The task is to determine the share of Se replaced by S that brings the density of MgSe (wurtzite) to 2.34 g/cm³ within 0.06 g/cm³. All runs use PBEsol in VASP. The set of permitted settings is 0, 33.3, 50, 83.3 and 100 %. Runs outside this set are not possible.

At 50 %, the first result is 2.73 g/cm³. The value is too high, and the direction of change is not yet known. A second run at 0 % gives 3.28 g/cm³. Drawing a straight line through the last two points puts the target near 85 %. The run at 83.3 %, the closest available setting, gives 2.31 g/cm³. The result meets the target of 2.34 g/cm³ within tolerance. The search ends after three runs.

Runs described above, in the order in which they were made:

```
share replaced (%)  density (g/cm³)
50                             2.73
0                              3.28
83.3                           2.31
```